For CsCl (rock salt), I searched for the biaxial strain in the (001) plane that gives a density of 3.37 g/cm³, within 0.01 g/cm³. The runs used PBEsol in Quantum ESPRESSO. Any run would have to use one of -2, -1, 0, +1 and +2 %.

At 0 %, the first result is 3.43 g/cm³. Right now the value is too high. Since stretching a crystal usually lowers its density, I moved to +1 %. The value there is 3.37 g/cm³. That is close enough to the target of 3.37 g/cm³, and I stopped there.